We ask at which biaxial strain in the (010) plane the minimum direct gap of AlIn2As3 (Cc) reaches 0.393 eV, within 0.001 eV. PBEsol calculations in GPAW 26.7.0 answer this. Calculations are available only at -2, -1, 0 and +1 %.

We start at 0 %. This gives 0.366 eV.

Too low so far. With one run, the way is unclear. We test -1 %, which gives 0.393 eV. It matches the target of 0.393 eV within the tolerance. No further runs are needed.